Searching point defects in crystals that contain chlorine for a target change in volume per atom

Which of these 13 point defects in crystals that contain chlorine has a change in volume per atom of 1.686 %, within 0.200 %? I calculated the change in volume per atom with SevenNet-l3i5 in SevenNet, one candidate at a time.

For each candidate, the distance to the site's neighbours from earlier calculations is as follows.

| candidate | crystal structure | defect | mean distance to neighbours (Å) |
|---|---|---|---|
| Cs2AgBiCl6 | Fm-3m | Ti-doped, cell of 40 atoms | 2.4011 |
| CsRbCl2 | P4/mmm | Ba-doped, +2% biaxial strain in the (001) plane, cell of 32 atoms | 3.3319 |
| PbICl | Pnma | Se-doped, cell of 24 atoms | 2.8533 |
| Cu3TeS3Cl | R3m | O-doped, +0.8% biaxial strain in the (0001) plane, cell of 32 atoms | 1.9850 |
| PbClF | P4/nmm | S-doped, cell of 24 atoms | 3.3429 |
| Ag4Br3Cl | Pm-3m | Pb-doped, cell of 32 atoms | 3.0072 |
| Ca2NCl | P-3m1 | S-doped, cell of 36 atoms | 2.7022 |
| K2NaCl3 | P-3m1 | Se-doped, cell of 24 atoms | 3.2359 |
| K2PtCl4 | P4/mmm | S-doped, cell of 28 atoms | 2.1577 |
| Na3Ag2Cl5 | R-3m | O-doped, cell of 30 atoms | 2.3850 |
| CaH2CClO3 | C2/m | Mg-doped, cell of 32 atoms | 2.3794 |
| LiCl | rock salt | Zn-doped, cell of 54 atoms | 2.4960 |
| YH2Cl | P6/mmm | 25% Se | 2.6750 |

The choice follows a trend seen earlier among point defects in crystals that contain chlorine, where a larger distance to the site's neighbours mostly goes with a larger change in volume per atom.

1. I started with Ti-doped Cs2AgBiCl6, which gives -2.246 %.
2. Below the target, so I went to a larger distance to the site's neighbours. Se-doped K2NaCl3 (3.2359 Å) gives 2.376 %.
3. By a straight line through the two latest results, the target lies near a distance to the site's neighbours of 3.1113 Å. So next is Pb-doped Ag4Br3Cl, at 3.0072 Å: 2.340 %.
4. Too high. I moved to Se-doped PbICl, whose distance to the site's neighbours is smaller at 2.8533 Å, and got 1.633 %.

This crystal is the match, and the search is finished after four runs.